Determination of the pressure at which MnPtSn (half-Heusler) reaches a specified density

The aim is to determine the pressure for which MnPtSn (half-Heusler) attains a density of 11.6 g/cm³, within a tolerance of 0.1 g/cm³. The calculations are carried out in VASP with PBEsol. Calculations are available only at the following settings: 0, 3, 6 and 12 GPa.

At 0 GPa, the initial calculation yields 10.7 g/cm³. So far the result is too low. It is known that pressure raises the density. The search therefore moves to 6 GPa, which yields 11.2 g/cm³. A linear estimate based on the last two results places the target near 10.8 GPa. The closest setting that can be used is 12 GPa, and it yields 11.6 g/cm³. The result is within the tolerance, so no further run is needed. In total, three runs were made.